I looked for the share of Co replaced by Ir at which CoSn (P6/mmm) has a Poisson's ratio of 0.25, within 0.01. The runs used HSE06 in the unnamed code. The calculations can only be done at 0, 33.3, 66.7 and 100 %, so those are the values to pick from.

I began with a run at 33.3 %. It came out at 0.27. That is too high. One run doesn't tell which way to go, so I ran a second one at 0 %. It gave 0.25. This lies within the tolerance of the target. The search took two runs.